The question addressed here is what strain along [110] under uniaxial stress gives Sr2HfSnO6 (I4/m) a band gap of 3.921 eV, within 0.008 eV. It is answered by a sequence of PBE calculations in VASP 6.6.1. Calculations are available only at the following settings: -3, -2, -1 and 0 %.

The search begins at 0 %, where the result is 3.857 eV. At the extreme setting used first, the value was too low. This leaves only the settings on one side to be tried. The run at -1 % gives 3.917 eV. The search concludes after two runs: at -1 % the 3.921 eV target is met, with 3.917 eV.